## Search over pressure for a target volume per atom in SiC (P3m1)

At what pressure does the volume per atom of SiC (P3m1) come to 10.12 Å³, within 0.02 Å³? To answer this, we ran calculations with PBEsol in VASP 6.6.1 at a sequence of settings. Our runs are restricted to 0, 2.5, 5 and 7.5 GPa, which means any answer must come from among these points.

At 7.5 GPa, the first calculation returned 10.03 Å³. The value obtained so far was too low, and since pressure lowers the volume per atom, the search moved to 2.5 GPa, which gave 10.24 Å³. Following a straight line through the previous two results, we expected to meet the target at about 5.4 GPa. The closest available setting, 5 GPa, gave 10.13 Å³. The target of 10.12 Å³ is therefore met at 5 GPa, where the value is 10.13 Å³, and three runs were needed to get there.